## Searching among crystals that contain indium for a given minimum direct gap

Candidates from a set of 11 crystals that contain indium are calculated in turn, with mBJ in VASP, until one has a minimum direct gap within 0.100 eV of 4.099 eV. Relaxation of the structures was done separately, with PBEsol, before the present calculations.

The table gives the known mean atomic mass for every candidate.

```
candidate          mean atomic mass (u)
InF3 (R-3c)                          43
ScInO3 (R3m)                         42
AlGa2InSb4 (Cm)                      96
ScAl2InN4 (P2/m)                     34
AlGa3In2P6 (Cm)                      54
Al3InAs2P2 (Pmm2)                    51
AlGaIn2As4 (R3m)                     78
Sc3GaInN5 (Cm)                       39
ScIn3O6 (R3)                         49
ZnAlInO4 (R3m)                       39
Sc2AlInN4 (R-3m)                     36
```

The choice is guided by earlier results for crystals that contain indium. In these, a higher mean atomic mass mostly accompanies a smaller minimum direct gap. Starting with ScInO3, the result is 4.263 eV. To bring the value down, a candidate with a higher mean atomic mass is taken: ScIn3O6, at 49 u. The result is 4.127 eV. This is the crystal sought. The search ends after two runs.